At which biaxial strain in the (10-10) plane does the volume per atom of TiMoCN (P3m1) reach 9.517 Å³, within 0.020 Å³? We answer this with calculations using PBEsol in VASP. Runs are available at -3.6, -2.4, -1.2 and 0 % and at no other settings.

Our starting point is -1.2 %, which gives 9.852 Å³. The result is too high, and stretching a crystal usually gives it more volume. Following that, we choose -2.4 % for the next run and obtain 9.688 Å³. A straight line through the last two runs reaches the target at about -3.7 %. The nearest available setting is -3.6 %, which gives 9.530 Å³. This is within the tolerance of the target, so the search ends here after three runs.

For reference, here are all the runs from this section, in the order they were carried out.

| strain (%) | volume per atom (Å³) |
|---|---|
| -1.2 | 9.852 |
| -2.4 | 9.688 |
| -3.6 | 9.530 |